The aim is to find which of 11 zirconium vacancies in crystals that contain zirconium has a defect formation energy of 2.27 eV within 0.20 eV. Calculations with PBE in Quantum ESPRESSO treat the candidates one after the other. We list the outward shift of the neighbours of all candidates, taken from earlier calculations, in the table below.

```
candidate  crystal structure                                      defect  mean outward shift of neighbours (Å)
Zr2HfGeS8              P-42m                Zr vacancy, cell of 23 atoms                                  0.08
ZrC                rock salt                Zr vacancy, cell of 31 atoms                                  0.11
ZrHfMo4                F-43m                Zr vacancy, cell of 23 atoms                                 −0.01
ZrHf2CN2              I4/mmm                Zr vacancy, cell of 29 atoms                                  0.06
ZrNbO4                 P-4m2                Zr vacancy, cell of 23 atoms                                  0.34
ZrTiH2                 P-4m2                Zr vacancy, cell of 31 atoms                                 −0.14
ZrTi2N3                P-3m1                Zr vacancy, cell of 23 atoms                                  0.05
ZrMoSi                  Fmmm                Zr vacancy, cell of 23 atoms                                 −0.09
Zr2HfSiO8               Cmm2  Zr vacancy (site 2 of 2), cell of 23 atoms                                  0.15
Zr3O                    R-3c                Zr vacancy, cell of 31 atoms                                  0.06
ScZr                    P3m1  Zr vacancy (site 5 of 5), cell of 39 atoms                                 −0.04
```

For zirconium vacancies in crystals that contain zirconium, a larger outward shift of the neighbours mostly goes with a higher defect formation energy in earlier results. We use this trend to choose the next candidate.

The search begins with the Zr vacancy in ZrHfMo4, which yields 5.43 eV.

To bring the value down, we move to the Zr vacancy in ZrMoSi, which has a smaller outward shift of the neighbours (−0.09 Å). Its result is 1.76 eV.

From a straight line through the two most recent results, the target corresponds to an outward shift of the neighbours of about −0.08 Å. The closest remaining crystal is the Zr vacancy in ScZr (−0.04 Å), with a result of 2.14 eV.

This crystal fulfils the criterion, which concludes the search.